Here the aim was an electron affinity of 3.3 eV, within 0.1 eV, among 12 films with (110) faces. Each candidate was calculated in turn at the HSE06@PBE level in GPAW. All calculations were performed on structures relaxed beforehand with PBEsol.

Earlier calculations provide the band gap for every candidate, as given below.

| candidate | crystal structure | film | band gap (eV) |
|---|---|---|---|
| CsCl(110) | CsCl type | 17.3 Å | 5.68 |
| Hf3Sn3S10O2(110) | – | 8 Å, O at the surface | 1.67 |
| Li4PC2N3(110) | Amm2 | 6.0 Å | 3.75 |
| CsF(110) | rock salt | 8.4 Å | 6.19 |
| AlGaInP3(110) | C222_1 | 10.6 Å | 1.39 |
| KF(110) | rock salt | 20.6 Å | 6.68 |
| RbInS2(110) | I-42d | 7.8 Å | 3.10 |
| NaBr(110) | rock salt | 12.5 Å | 4.80 |
| CsRbCl2(110) | P4/mmm | 6.7 Å | 5.77 |
| ZrGeTe4(110) | Cmc2_1 | 3.8 Å | 1.82 |
| ZrO2(110) | I4_1/amd | 7.1 Å | 5.22 |
| GaAlP2(110) | I-42d | 9.6 Å | 1.66 |

The choice of the next candidate was based on earlier results for films with (110) faces, in which a larger band gap mostly accompanies a smaller electron affinity.

The first candidate, Li4PC2N3(110), gives an electron affinity of 1.5 eV. Next, AlGaInP3(110) was chosen for its smaller band gap of 1.39 eV, since the previous value was too low. It yields 4.1 eV. From the last two results, a straight line meets the target at a band gap of roughly 2.12 eV. Among those left, ZrGeTe4(110) is nearest with 1.82 eV, and its result is 3.5 eV. Next, RbInS2(110) was chosen for its larger band gap of 3.10 eV, since the previous value was too high. It yields 2.5 eV. With the results in hand and the search rule applied, the wanted crystal is expected to have a band gap between 1.82 eV and 3.10 eV. Among the candidates not yet tried, none lies in that range, and the search therefore ends here. The closest value was found for ZrGeTe4(110), namely 3.5 eV.